This entry follows a search among 12 crystals that contain iron for a density of states near the Fermi level of 1.158 states/eV per atom, to within 0.030 states/eV per atom. Each candidate was calculated in turn with PBE in SIESTA 5.4.2.

We already know the mean atomic mass for all candidates, as shown below.

| candidate | structure | mean atomic mass (u) |
|---|---|---|
| FeNi4Cu2Pt | P4mm | 76.6 |
| FeNi2Ir | P-3m1 | 91.4 |
| FeCo3 | P-6m2 | 58.2 |
| FeCoNi2 | P-3m1 | 58.0 |
| MnFeNiPt | P2/m | 91.1 |
| MnFeW2 | P4/mmm | 119.6 |
| Sr2Fe2O5 | P4/mmm | 40.8 |
| FeNi3 | R-3m | 58.0 |
| Fe5CoNi4 | C2/m | 57.3 |
| FeCo2Ni | P3m1 | 58.1 |
| Fe2NiO3 | I4/mmm | 36.4 |
| Ti2FeMo | P2/m | 61.9 |

The choice is guided by earlier results for crystals that contain iron. In these, crystals with a higher mean atomic mass mostly also have a higher density of states near the Fermi level.

Starting with FeCo3, the calculated density of states near the Fermi level is 0.977 states/eV per atom.

Too low, so we looked for a higher mean atomic mass. The choice is FeNi4Cu2Pt, whose mean atomic mass is 76.6 u, and the result is 0.881 states/eV per atom.

With FeNi4Cu2Pt the value went the wrong way, contrary to the rule of thumb. Clearly the mean atomic mass does not decide everything, and the search goes on. Since the value is too low, the next candidate should have a higher mean atomic mass. That is FeNi2Ir, at 91.4 u, and it yields 1.258 states/eV per atom.

A linear estimate from the last two results points to a mean atomic mass near 87.5 u. The closest remaining candidate is MnFeNiPt, at 91.1 u, which yields 1.144 states/eV per atom.

That matches the target of 1.158 states/eV per atom, and the search ends with this crystal.